## Finding the biaxial strain in the (111) plane that gives PbSe (rock salt) the wanted mean nearest-neighbour distance

The question for PbSe (rock salt) is which biaxial strain in the (111) plane puts its mean nearest-neighbour distance at 3.0413 Å, allowing 0.0009 Å either way. We find out with PBEsol calculations in VASP. Calculations were possible only at -1.5, -1, -0.5 and 0 %.

Starting with 0 %, we get 3.0518 Å. The value so far is too high. Since stretching a crystal usually moves its atoms apart, the next setting should lie on the side that corrects this, so we try -1 %, which gives 3.0429 Å. That moved in the right direction, though not far enough. The next run is further on, at -1.5 %, with 3.0386 Å. Between the neighbouring settings -1.5 % and -1 %, the result passes from one side of 3.0413 Å to the other, yet neither value is within the tolerance. We therefore keep -1 %, which gives 3.0429 Å. A straight line through the two results suggests that the target would be met at about -1.19 %.